I look for the biaxial strain in the (100) plane that gives Ba2YCu3O8 (P4/mmm) a volume per atom of 12.49 Å³, within 0.02 Å³. Method: r2SCAN, run in VASP. Runs are possible at -0.75, 0, +0.75 and +1.5 % only.

Starting point +1.5 %. Result: 12.53 Å³. The value so far is too high. Since stretching a crystal usually gives it more volume, I moved to +0.75 %, which gave 12.43 Å³. There is no setting to report. The target sits between the results for the adjacent settings +0.75 % and +1.5 %, and neither is close enough. Of the two, +1.5 % is closer (12.53 Å³). On a straight line between them, 12.49 Å³ corresponds to about +1.20 %.